We wish to determine the biaxial strain in the (0001) plane that brings the mean nearest-neighbour distance of Mn2TeSe (P-6m2) to 2.765 Å, to within 0.003 Å. The calculations are made in GPAW with PBE. The available settings are limited to -2.4, -1.2, 0, +1.2 and +2.4 %, and the answer must be sought among these.

At 0 %, the calculated value is 2.733 Å. The current value is too low. From physics we expect the following: stretching a crystal usually moves its atoms apart. Following this, we continue with +2.4 % and obtain 2.764 Å. Since this value is close enough to the target of 2.765 Å, the search is complete. It took two runs.